## Finding the biaxial strain in the (11-20) plane at which Nb5N6 (P6_3/mcm) reaches a target density

The question addressed here is which biaxial strain in the (11-20) plane brings the density of Nb5N6 (P6_3/mcm) to 7.711 g/cm³, to within 0.020 g/cm³, and it is answered by a series of PBEsol calculations with VASP 6.6.1. Runs are available at -2, -1, 0, +1 and +2 % and at no other setting.

Starting at 0 %, we obtain 7.610 g/cm³.
As the current result is too low and stretching a crystal usually lowers its density, the search continues on the side this indicates, with -1 %. That run gives 7.712 g/cm³.
With this value inside the tolerance, the search is complete after two runs.